Among 8 crystals of space group P3m1, we seek one whose volume per atom is 17.5 Å³ within 0.4 Å³, calculating candidates one by one with LDA in Quantum ESPRESSO.

For each candidate, the mean atomic mass is available beforehand, as shown below.

| candidate | mean atomic mass (u) |
|---|---|
| In2SbP | 95.6 |
| Al2GaAsP2 | 43.4 |
| Mg2TeS | 52.1 |
| ZnHgSeS | 94.3 |
| SnGeSiC | 57.9 |
| WMoSi2C4 | 48.0 |
| MgHgSe2 | 95.7 |
| HfSeS | 96.5 |

Earlier results for crystals of space group P3m1 show that those with a higher mean atomic mass mostly have a larger volume per atom, and this guides the choice of candidate.

1. The first candidate is HfSeS, whose volume per atom comes out at 21.9 Å³.
2. This is too high, so a crystal with a lower mean atomic mass is taken next: In2SbP, whose mean atomic mass is 95.6 u. It gives 28.9 Å³.
3. The result for In2SbP has moved away from the target, contrary to the rule of thumb, so the mean atomic mass is evidently not all that matters. The search continues nonetheless. To lower the result, a candidate with a lower mean atomic mass is needed, and WMoSi2C4 (48.0 u) is calculated next, giving 11.2 Å³.
4. As the result falls short of the target, the next candidate should have a higher mean atomic mass. SnGeSiC, with 57.9 u, yields 17.3 Å³.

The result agrees with the target of 17.5 Å³ to within the tolerance, so this crystal is the one required.